## A search among crystals that contain sulfur for a chosen mean nearest-neighbour distance

Calculations with MACE-MPA-0 in MACE were made one candidate at a time to find which of 9 crystals that contain sulfur had a mean nearest-neighbour distance of 2.946 Å, with a tolerance of 0.020 Å.

The values of the mean atomic mass, known in advance for each candidate, are collected below.

| candidate | structure | mean atomic mass (u) |
|---|---|---|
| Pb2SeS | P3m1 | 131.4 |
| LiNi2S4 | spinel | 36.1 |
| Tl3AsSe2S | Cm | 125.4 |
| Mg3ZnS4 | P-43m | 33.3 |
| LiBiS2 | P4/mmm | 70.0 |
| FeNiS4 | P2/m | 40.5 |
| BaCdSO | Cmcm | 74.4 |
| Si3GeC2S2O2 | P1 | 27.7 |
| HfTiS4 | Pc | 59.1 |

The selection was guided by earlier results for crystals that contain sulfur, in which the mean nearest-neighbour distance was mostly larger where the mean atomic mass was higher.

A first calculation, for HfTiS4, gave a mean nearest-neighbour distance of 2.478 Å. The value lay below the target. The next candidate therefore had a higher mean atomic mass: Tl3AsSe2S, with 125.4 u, which gave 2.664 Å. The result fell short of the target, and a candidate with a higher mean atomic mass was chosen, Pb2SeS at 131.4 u. This gave 2.945 Å. With this, the crystal in question had been found, and the search concluded.